Here we look for the share of Zr replaced by W at which the lattice parameter b of ZrO2 (P2_1/c) equals 5.152 Å, within 0.030 Å, based on r2SCAN calculations in the unnamed code. Runs are available only at the following settings: 0, 25, 50, 75 and 100 %.

At 100 %, the starting point, the result is 4.524 Å.

The search started at one end of the range of settings. That first value was too low, so the search has to head the other way. Trying 50 % gives 5.043 Å.

That moved in the right direction, though not far enough. The next run, at 25 %, gives 5.162 Å.

At 25 % the value is 5.162 Å, which meets the target of 5.152 Å. This took three runs in all.